We have 14 crystals of four elements and want one whose degree of spin polarisation near the Fermi level is 24.4 %, give or take 4.0 %. The degree of spin polarisation near the Fermi level is calculated with SCAN in VASP, one candidate at a time. The crystal structures were relaxed beforehand with r2SCAN.

Each candidate's mean atomic mass is known in advance, and the list is below.

<table>
<tr><th>candidate</th><th>mean atomic mass (u)</th></tr>
<tr><td>Ba2NbFeO6 (P4/mmm)</td><td>51.9</td></tr>
<tr><td>Zr2HfCrN4 (C2/m)</td><td>58.6</td></tr>
<tr><td>Sr2TaRuO6 (P4/mmm)</td><td>55.3</td></tr>
<tr><td>VInAgF6 (F-43m)</td><td>43.1</td></tr>
<tr><td>HfCoPtSi2 (Cmme)</td><td>97.7</td></tr>
<tr><td>Ba2VPN4 (P4mm)</td><td>51.6</td></tr>
<tr><td>Mn2AlGaPb2 (P4mm)</td><td>103.5</td></tr>
<tr><td>Al2FeRuO6 (C2/m)</td><td>30.7</td></tr>
<tr><td>Mn2AlGaIn2 (P4mm)</td><td>72.7</td></tr>
<tr><td>LaTiAl2O6 (P4/mmm)</td><td>33.7</td></tr>
<tr><td>FeRuBi2O6 (C2/m)</td><td>67.1</td></tr>
<tr><td>Sc2FeRuO6 (C2/m)</td><td>34.3</td></tr>
<tr><td>Ba2CoMoO6 (Fm-3m)</td><td>52.6</td></tr>
<tr><td>MnCoPdPt (Pmmm)</td><td>103.8</td></tr>
</table>

Among crystals of four elements, a higher mean atomic mass has mostly gone with a lower degree of spin polarisation near the Fermi level in earlier results, so that is our guide here. Starting with HfCoPtSi2, we get a degree of spin polarisation near the Fermi level of 7.9 %. To bring the value up to the target, we chose a crystal with a lower mean atomic mass, namely Mn2AlGaIn2 at 72.7 u. The result is 25.9 %. This crystal meets the target of 24.4 %, which completes the search.